This search determines the share of Ta replaced by Hf that brings the lattice parameter c of Ta4WC5 (Immm) to 15.70 Å, within 0.02 Å. Calculations use PBEsol and are performed in GPAW 26.7.0. Runs are available only at the following settings: 0, 25, 50, 75 and 100 %.

The first run is made at 75 % and gives 15.97 Å. Since the value exceeds the target and a single point gives no slope, a run at 100 % follows. Result: 16.09 Å. The last two results, joined by a straight line, put the target near 19 %. The run is made at 25 %, the closest available setting, and gives 15.76 Å. Assuming a linear dependence between the last two runs gives 11 %. The closest setting available, 0 %, yields 15.65 Å. The search ends without a setting that satisfies the tolerance. Adjacent settings 0 % and 25 % bracket the target of 15.70 Å, but both miss it by more than the tolerance. 0 % comes closest, with 15.65 Å. By linear interpolation, the target would be reached at about 11 %.